**Identifying a crystal with the required Debye temperature among crystals of two elements**

The aim is to identify which of 14 crystals of two elements has a Debye temperature of 328 K, within 30 K. The Debye temperature is calculated for one candidate at a time, using LDA in CP2K.

The volume per atom of each candidate is known from earlier calculations and is listed below.

| candidate | structure | volume per atom (Å³) |
|---|---|---|
| VSi2 | P6_422 | 12.19 |
| SiC | zinc blende | 10.07 |
| ZnO | zinc blende | 11.50 |
| GaCo | CsCl type | 11.19 |
| GeC | rock salt | 9.86 |
| CdTe | zinc blende | 33.55 |
| HgS | zinc blende | 24.79 |
| Ti3Hg | Cu3Au type | 16.47 |
| MnZn3 | Cu3Au type | 12.61 |
| CaGe2 | P6_3mc | 22.32 |
| LaBi | rock salt | 34.52 |
| GaN | wurtzite | 11.22 |
| InSb | Cmcm | 26.68 |
| GaN | rock salt | 9.28 |

For crystals of two elements, previous results indicate that the Debye temperature is mostly lower where the volume per atom is larger. The next candidate is chosen on this basis.

LaBi is taken as the first candidate. The calculated Debye temperature is 198 K.

Being below the target, this result points to a crystal with a smaller volume per atom. CdTe, whose volume per atom is 33.55 Å³, gives 166 K.

Against the expected trend, CdTe lies further from the target than before. The volume per atom evidently does not determine the result alone, and the search proceeds. As the result is too low, a candidate with a smaller volume per atom is taken next. For InSb (26.68 Å³), the calculation gives 155 K.

For InSb, the value departs from the target rather than approaching it. This indicates that other factors besides the volume per atom play a role. The search goes on. Since the result falls short of the target, the next candidate should have a smaller volume per atom. CaGe2, at 22.32 Å³, is selected and yields 338 K.

This crystal is therefore the one sought, and the search ends after four runs.